Calculations with r2SCAN in VASP are performed on one candidate at a time to find which of 12 crystals that contain strontium has a volume per atom of 11.894 Å³, within 0.700 Å³.

The table below lists the known mean atomic mass of each candidate.

| candidate | mean atomic mass (u) |
|---|---|
| SrAg4Sb2 (R-3m) | 108.9 |
| SrCa2Ti3O9 (Amm2) | 30.4 |
| SrCaSn2Se6 (Fm-3m) | 83.9 |
| SrZr2SnO6 (P4/mmm) | 48.5 |
| Sr2TaInO6 (Fm-3m) | 56.7 |
| SrAl2SnO6 (I-42m) | 35.6 |
| SrSnP (P4/nmm) | 79.1 |
| SrCa2PN (P4/mmm) | 42.6 |
| SrAgSF (P4/nmm) | 61.6 |
| Sr2SiCN4 (C2/m) | 33.9 |
| SrO2 (I4/mmm) | 39.9 |
| Sr2ZrHfP4 (P2/m) | 71.1 |

Earlier results for crystals that contain strontium show that those with a higher mean atomic mass mostly have a larger volume per atom. This trend was used to guide the choice of candidates.

For Sr2SiCN4, the first crystal calculated, the volume per atom comes out as 18.218 Å³. The result lies above the target. Accordingly, SrCa2Ti3O9, whose mean atomic mass of 30.4 u is lower, is calculated next and gives 11.689 Å³. The target of 11.894 Å³ is reached within the tolerance, and the search was completed after two runs with this crystal.